We look for the strain along [001] under uniaxial stress at which YGaIn2N4 (Pm) has a volume per atom of 14.88 Å³. A deviation of up to 0.01 Å³ is accepted. Each run is a PBEsol calculation with Quantum ESPRESSO. Only the settings -2, -1, 0, +1 and +2 % are available for runs.

Run 1 is at 0 % and gives 14.82 Å³. The search stands at a value that is too low. It is known that stretching a crystal usually gives it more volume. Following that, the next setting is +1 %. It gives 14.85 Å³.

The last two runs suggest, by a straight line, a setting of about +2.0 %. The closest we can use is +2 %. It gives 14.88 Å³. This matches 14.88 Å³ within the tolerance. No further runs are needed.